Which of 16 crystals that contain oxygen reaches a longitudinal speed of sound of 5.239 km/s, within 0.100 km/s? To answer this, the longitudinal speed of sound is computed with r2SCAN in the unnamed code for one candidate at a time.

As a starting point, the workflow draws on earlier calculations of the volume per atom, listed here for every candidate.

| candidate | structure | volume per atom (Å³) |
|---|---|---|
| BaBe3O4 | P-62c | 10.794 |
| NbO2 | I4_1/a | 11.756 |
| MgZnGe2O6 | R3 | 9.784 |
| SiO2 | P3_121 | 12.620 |
| Y2O3 | P-3m1 | 13.533 |
| KLaZr2O6 | Fm-3m | 14.172 |
| BaZr2SnO6 | Pmm2 | 14.763 |
| ZrHfO4 | I-4m2 | 14.182 |
| BaTaO3 | cubic perovskite | 13.702 |
| ScZnAlO4 | Imma | 10.633 |
| Cd4SO3 | Pm-3m | 14.871 |
| ZnCdO2 | R3m | 13.889 |
| NbO2 | I4_1/amd | 11.817 |
| Sc2ZnO4 | spinel | 11.867 |
| MgSc2HfO6 | R3 | 11.576 |
| LaInCu2O4 | C2/m | 15.905 |

Earlier results for crystals that contain oxygen indicate that a larger volume per atom mostly goes with a lower longitudinal speed of sound, and the workflow uses this to choose among the candidates.

The first calculation, for NbO2 (I4_1/amd), yields 7.566 km/s. With the last result too high, LaInCu2O4 is chosen next for its larger volume per atom of 15.905 Å³. Its calculation gives 5.176 km/s. With this value the crystal meets the requirement, and no further candidates need to be calculated.